Calculations with SevenNet-l3i5 in SevenNet are used to find a biaxial strain in the (100) plane for HfTi2NbO8 (Cm). At that setting, the volume per atom should equal 13.208 Å³ within 0.020 Å³. Runs are possible at -1.6, -0.8, 0, +0.8 and +1.6 %, and at no other setting.

The first run, at 0 %, gives 13.388 Å³. The current value is too high. We recall that stretching a crystal usually gives it more volume. This points to -0.8 % as the next setting, and the calculation gives 13.304 Å³. On a linear estimate, the target lies at about -1.71 %. The nearest setting we can use is -1.6 %. There the value is 13.219 Å³. The result is close enough to 13.208 Å³. The search is complete after three runs.

For reference, the runs are listed below in the order in which they were made.

| strain (%) | volume per atom (Å³) |
|---|---|
| 0 | 13.388 |
| -0.8 | 13.304 |
| -1.6 | 13.219 |